To find the biaxial strain in the (100) plane at which the minimum direct gap of Ta2O5 (Cmmm) comes to 2.74 eV (within 0.01 eV), I ran PBEsol calculations in the unnamed code. The available runs are at 0, +1.2, +2.4 and +3.6 %, and computing at any other setting was not possible.

At 0 %, the first calculation comes out at 2.78 eV. With the first run at the end of the range already too high, the search could only move one way. Running +2.4 % gave 2.67 eV. Drawing a straight line through the last two points puts the target near +0.9 %. At +1.2 %, the closest setting available, the result is 2.74 eV. That is within tolerance of the target, so the search stops here.